For Ga2SeS2 (Imm2), find the biaxial strain in the (100) plane that gives a maximum zone-centre phonon frequency without LO shift of 326.94 cm⁻¹, to within 0.50 cm⁻¹. You compute each setting with PBE in GPAW. Only the settings -1.2, 0, +1.2 and +2.4 % are available for runs.

The search begins at 0 %, which gives 330.57 cm⁻¹. That is too high, and one run does not show which way to go, so the second run uses +2.4 %. It gives 324.57 cm⁻¹. Drawing a straight line through the last two results puts the target near +1.5 %. The run at +1.2 %, the nearest setting, gives 326.88 cm⁻¹. The run at +1.2 % gives 326.88 cm⁻¹, close enough to 326.94 cm⁻¹. You stop here after three runs.